### On the biaxial strain in the (10-10) plane required for a given volume per atom of MnFeAs (P-62m)

This section seeks the biaxial strain in the (10-10) plane that brings the volume per atom of MnFeAs (P-62m) to 13.246 Å³ within 0.020 Å³, using a series of PBE calculations in VASP. The set of settings at which calculations were possible is limited to -0.75, 0, +0.75 and +1.5 %.

The first calculation, at 0 %, gives 13.039 Å³. The search has so far produced a value that is too low. As stretching a crystal usually gives it more volume, the next run is made at +0.75 %, which returns 13.143 Å³.

A straight line through the preceding two runs meets the target at approximately +1.49 %. Since +1.5 % is the nearest setting available, the calculation is made there, giving 13.249 Å³. This value meets the target of 13.246 Å³ within the tolerance, so no further runs are required.